Adjusting the biaxial strain in the (110) plane to bring ZrHfSi2O8 (I-4m2) to a target mean nearest-neighbour distance

Search for the biaxial strain in the (110) plane that brings the mean nearest-neighbour distance of ZrHfSi2O8 (I-4m2) to 1.7050 Å, within 0.0009 Å, using PET-OMat-S calculations in UPET 0.3.1. Possible settings for the runs: -4.5, -3, -1.5 and 0 % only.

Starting at 0 % gives 1.7225 Å. As the value is too high and stretching a crystal usually moves its atoms apart, the search moves to -3 %. This gives 1.7108 Å. The last two runs, joined by a straight line, meet the target at roughly -4.5 %. Using -4.5 %, the nearest available, gives 1.7053 Å. That meets the target of 1.7050 Å within tolerance. No further runs needed.

Summary of the runs above, earliest first.

| strain (%) | mean nearest-neighbour distance (Å) |
|---|---|
| 0 | 1.7225 |
| -3 | 1.7108 |
| -4.5 | 1.7053 |